The question is at which pressure the volume per atom of MgSnO2 (P4mm) reaches 14.57 Å³, within 0.10 Å³. Calculations with PBEsol+D3 in SIESTA answer it. Runs can be carried out at 0, 2, 4 and 6 GPa and at no other settings.

The first setting tried is 0 GPa. The calculation gives 16.55 Å³. At this point the value is too high. The relevant fact is that pressure lowers the volume per atom. This points to 2 GPa as the next setting. The run gives 15.57 Å³. The last two runs define a straight line. That line meets the target at about 4.0 GPa. The next run is at the nearest available setting, 4 GPa, and gives 14.89 Å³. The direction was right, but the step was too short. We go further, to 6 GPa. This gives 14.32 Å³. Between 4 GPa and 6 GPa the result passes the target of 14.57 Å³. Neither of these neighbouring settings lands within the tolerance. There is no further setting between them. The closest is 6 GPa, giving 14.32 Å³. Linear interpolation places the target at about 5.1 GPa.